The question is which of 12 crystals that contain sulfur reaches a band gap of 2.626 eV, to within 0.080 eV. Each candidate is calculated in turn using PBE+D3(BJ) in SIESTA. The calculations used crystal structures that had been relaxed beforehand with PBEsol.

For every candidate, the mean atomic mass is known beforehand, as shown below.

| candidate | structure | mean atomic mass (u) |
|---|---|---|
| La8Se7SO4 | P1 | 88 |
| Cd2SeS | P-4m2 | 84 |
| Ga5CuS8 | P-42m | 48 |
| MgAl4CdS8 | F-43m | 36 |
| GaAuS3 | Cc | 73 |
| La2S2O | P2_1/c | 72 |
| Cd4SeS3 | P-43m | 78 |
| MgZnSeS | R3m | 50 |
| Cd4Se3S | P-43m | 90 |
| Cd3TeSeS | P3m1 | 96 |
| Cd3SeS2 | P3m1 | 80 |
| La8SeS7O4 | P1 | 74 |

For crystals that contain sulfur, earlier results show that a higher mean atomic mass mostly goes with a smaller band gap, and the choice of candidates followed this trend. Cd2SeS is calculated first, with a result of 0.982 eV. The value lies below the target. The next candidate, MgZnSeS, has a lower mean atomic mass of 50 u and gives 1.873 eV. This is too low, so a crystal with a lower mean atomic mass is next: MgAl4CdS8, whose mean atomic mass is 36 u. It gives 2.575 eV. This crystal is therefore the one the search was looking for.